Calculations with GLLB-SC in GPAW were run for Pb2SeS (single layer) to find the strain along a shortest lattice vector under uniaxial stress giving a band gap of 1.845 eV, within 0.030 eV. The crystal structures had been relaxed beforehand with PBEsol. Only the settings 0, +1, +2 and +4 % were accessible to the calculations.

Starting at 0 %, the calculation returned 2.383 eV. The opening run sat at one end of the range of settings, and its result was too high. That left settings on one side only, and the run at +1 % that followed gave 2.236 eV.

The last two runs, joined by a straight line, pointed to about +3.7 %. The next run was therefore made at +4 %, the nearest available setting, and gave 1.858 eV. This met the requirement, and no further runs were made.